The candidates are 12 crystals that contain molybdenum, and the target is a maximum zone-centre phonon frequency without LO shift of 202.48 cm⁻¹, within 10.00 cm⁻¹. Calculations with PET-OMat-S in UPET 0.3.1 treat them one at a time.

The following table collects the mean nearest-neighbour distance of each candidate from earlier calculations.

```
candidate              mean nearest-neighbour distance (Å)
NiMo (P4/mmm)                                        2.616
MoSn2 (P6_222)                                       2.923
WMo3 (P2_1/m)                                        2.651
Ti3Cu5Mo2 (P3m1)                                     2.649
RuMoSi (half-Heusler)                                2.514
Ti3Mo2N5 (R-3m)                                      2.123
Mn5Mo3 (P4/mmm)                                      2.551
Mg4MoN4 (P-43m)                                      2.097
CoMo3 (P4/mmm)                                       2.671
TaMo2CN2 (P3m1)                                      2.186
Al4Pt2Ru2Mo (P3m1)                                   2.504
HfMo2 (cubic Laves)                                  2.829
```

Earlier results for crystals that contain molybdenum show that those with a larger mean nearest-neighbour distance mostly have a lower maximum zone-centre phonon frequency without LO shift, and this guides the choice of candidates. The search opens with WMo3, at 281.44 cm⁻¹. The value is too high, which points to a larger mean nearest-neighbour distance. The next candidate, HfMo2 at 2.829 Å, gives 339.57 cm⁻¹. Contrary to the rule of thumb, HfMo2 takes the value further from the target, which shows that the mean nearest-neighbour distance alone does not decide it. The search goes on. Since the result exceeds the target, the next choice is MoSn2, whose mean nearest-neighbour distance of 2.923 Å is larger. It yields 199.87 cm⁻¹. This crystal meets the target of 202.48 cm⁻¹, so the search ends after three runs.